I looked for the biaxial strain in the (0001) plane at which the strain normal to the plane of MgFeO3 (R-3) reaches 1.189 %, within 0.200 %, by calculating it with PBE in Quantum ESPRESSO. Only -2, -1, +1 and +2 % can be used as settings.

I started at −1 %, which gives 0.815 %.

At this point the result was too low. It is known that a crystal that is stretched in a plane usually gets thinner across it, so the next run used −2 % and gave 1.603 %. Between the neighbouring settings −2 % and −1 % the result crosses the target of 1.189 %, but neither run falls within the tolerance. Of the two, −1 % is closer, at 0.815 %. Interpolating linearly, I estimate that the target would be reached at about −1.5 %.